This part of the report searches for the strain along [0001] under uniaxial stress that gives Zr4WC5 (R-3m) a transverse strain of −0.746 %, within 0.080 %, based on calculations with PBEsol in VASP 6.6.1. Only the settings -3, -1.5, +1.5 and +3 % were available for the runs.

At +1.5 %, the first calculation gives −0.373 %.

It is known that a crystal that is stretched in one direction usually shrinks across it. As the current value was too high, this pointed towards +3 %, and that run returned −0.720 %.

This value is sufficiently close to the target, and so no further runs were needed.